### A search over the biaxial strain in the (110) plane for a chosen maximum zone-centre phonon frequency without LO shift of Cu2O (Pn-3m)

The question here is which biaxial strain in the (110) plane brings the maximum zone-centre phonon frequency without LO shift of Cu2O (Pn-3m) to 649.49 cm⁻¹ within 0.70 cm⁻¹, and we address it with r2SCAN in VASP. Because the runs could be performed only at -1.2, 0, +1.2 and +2.4 %, the search for the wanted value is restricted to these settings.

At 0 %, the initial run gives 652.97 cm⁻¹. The result lies above the target, and with only one run the direction is unknown, so a second run follows at +1.2 %, giving 652.90 cm⁻¹. The direction was right, the distance not yet sufficient, so the next run at +2.4 % gives 649.52 cm⁻¹. The value is therefore acceptable, and the search concludes after three runs in total.